Which of the crystals of space group Pm has the wanted transverse speed of sound

Goal: a transverse speed of sound of 4.217 km/s, to within 0.080 km/s. The candidates are 14 crystals of space group Pm. PET-OMat-S calculations in UPET are run for one at a time.

Each candidate has a known volume per atom. These values come from earlier calculations and are listed below.

| candidate | volume per atom (Å³) |
|---|---|
| Fe2CoNiB4 | 7.887 |
| ZrHfTi2Si4 | 16.217 |
| Sc2AlGa4InAs8 | 25.861 |
| HfTi2WSi4 | 15.240 |
| TiAl4CoNi2 | 14.206 |
| Mn3PdIrMo3 | 13.606 |
| Al2Ga4As5N | 21.026 |
| CoPt3Si2Ge2 | 15.139 |
| HfNiRu2Si4 | 14.545 |
| AlGaIn4Sb6 | 34.306 |
| TiTa2Nb3C6 | 11.175 |
| Ta2VMoP4 | 15.191 |
| Sr4Ca4GeSn3 | 34.265 |
| TaSiC2 | 12.389 |

A rule from earlier results applies to crystals of space group Pm. Those with a larger volume per atom mostly have a lower transverse speed of sound. So the volume per atom guides the choice.

The search begins with Al2Ga4As5N. It gives 2.933 km/s. That is too low. So a crystal with a smaller volume per atom comes next: Fe2CoNiB4, whose volume per atom is 7.887 Å³. It gives 4.272 km/s. The search ends with Fe2CoNiB4. Its value of 4.272 km/s lies within the tolerance. Total: two runs.